## A target Young's modulus among crystals that contain palladium

Which of 15 crystals that contain palladium has a Young's modulus of 111 GPa, within 3 GPa? We answer this one candidate at a time. Each calculation uses EAM in LAMMPS.

The volume per atom of every candidate is known from earlier calculations. It is shown below.

```
candidate           volume per atom (Å³)
NiCuAgPd (Cm)                     14.031
FePd3 (C2/m)                      13.992
Fe9Pd2Pt (P4/mmm)                 12.426
CoNi2Pd (P4/mmm)                  12.117
Fe3Pd (Cu3Au type)                12.677
FeCoPd2 (Pmmm)                    13.245
AgAu2Pd2Pt (Amm2)                 15.811
AlPd3 (Cu3Au type)                15.159
Co2PdPt (P4/mmm)                  12.995
Fe4Pd (R-3m)                      12.180
Fe2Pd3 (R-3m)                     13.702
CoNi3Pd4 (R3m)                    13.184
Fe2CoPd3 (Amm2)                   13.277
FePd (C2/m)                       13.261
FeCoPd4 (Cm)                      13.781
```

For crystals that contain palladium, volumes per atom and Young's moduli mostly move in opposite directions in earlier results. So a larger volume per atom points to a lower Young's modulus. The choice follows this rule.

Fe4Pd is calculated first. Its Young's modulus is 189 GPa.

The value is too high. We choose AlPd3, whose volume per atom is larger, at 15.159 Å³. It returns 119 GPa.

The last two results define a straight line. It reaches the target at a volume per atom of roughly 15.499 Å³. The nearest candidate left is AgAu2Pd2Pt, at 15.811 Å³, which gives 113 GPa.

This crystal is the one we were looking for. The search ends.